For BaF2 (fluorite), the pressure was sought at which the mean nearest-neighbour distance equalled 2.5142 Å to within 0.0050 Å. All runs used LDA in ABINIT. The available runs covered 0, 4, 8 and 12 GPa, and nothing in between or beyond.

The first run, at 4 GPa, gave 2.5810 Å. It was known that pressure usually brings the atoms closer together. As the current value was too high, the search moved to 8 GPa, which gave 2.5463 Å.

The last two runs, joined by a straight line, indicated about 11.7 GPa. At 12 GPa, the closest available, the result was 2.5172 Å. This satisfied the target value, 2.5142 Å, within the tolerance. The search was stopped after three runs.